Tuning the mean nearest-neighbour distance of W2Si3Ge (Imma) by pressure

We run CP2K 2026.2 with PBE at several values of the pressure until the mean nearest-neighbour distance of W2Si3Ge (Imma) lies within 0.001 Å of 2.604 Å. Runs are possible only at 0, 1.5, 3 and 6 GPa, and the search therefore stays within this set.

We start at 0 GPa and obtain 2.615 Å. The current value is too high. Since pressure usually brings the atoms closer together, the search moves to 1.5 GPa, which gives 2.610 Å. A straight line through the last two runs reaches the target at about 3.3 GPa. The nearest available setting is 3 GPa, and it gives 2.605 Å. That meets the tolerance, so no further run is needed.